# Adjusting pressure to set the density of CaTi2PbO6 (P4/mmm)

The aim was a density of 6.354 g/cm³ for CaTi2PbO6 (P4/mmm), with a tolerance of 0.010 g/cm³, reached by varying the pressure. All runs were done in SIESTA at the PBEsol+U level. Runs were available for 0, 2, 4 and 8 GPa, and only for these.

The first run, at 0 GPa, gave 6.098 g/cm³. The value so far was too low. Because pressure raises the density, the next run used 4 GPa, which gave 6.228 g/cm³. A straight line through the last two runs reached the target at about 7.9 GPa. The nearest available setting was 8 GPa, which gave 6.350 g/cm³. This lay close enough to 6.354 g/cm³, and the search was ended after three runs.